# Search among crystals that contain magnesium for a target band gap

This section searches 9 crystals that contain magnesium for a band gap of 1.5 eV ± 0.2 eV. Calculations use PBEsol in SIESTA 5.4.2, one candidate at a time. All structures had been relaxed beforehand using rev-vdW-DF2.

The following table lists the known mean atomic mass of each candidate.

<table>
<tr><th>candidate</th><th>structure</th><th>mean atomic mass (u)</th></tr>
<tr><td>MgPbO2</td><td>P4mm</td><td>65.9</td></tr>
<tr><td>MgIn2H8</td><td>P-3m1</td><td>23.8</td></tr>
<tr><td>MgGa2H8</td><td>P-3m1</td><td>15.6</td></tr>
<tr><td>MgSnO2</td><td>P4mm</td><td>43.8</td></tr>
<tr><td>MgGeO2</td><td>P4mm</td><td>32.2</td></tr>
<tr><td>MgAl2H8</td><td>P-3m1</td><td>7.8</td></tr>
<tr><td>Mg5CdS6</td><td>Cmm2</td><td>35.5</td></tr>
<tr><td>MgB2H8</td><td>P-3m1</td><td>4.9</td></tr>
<tr><td>MgP2H8</td><td>P-3m1</td><td>8.6</td></tr>
</table>

The choice of the next candidate follows a trend seen in earlier results for crystals that contain magnesium: a higher mean atomic mass mostly comes with a smaller band gap. MgB2H8 is calculated first. Result: 4.4 eV. This is too high, so a crystal with a higher mean atomic mass is next: MgSnO2, with 43.8 u. It gives 1.4 eV. The crystal sought has been found, after two runs.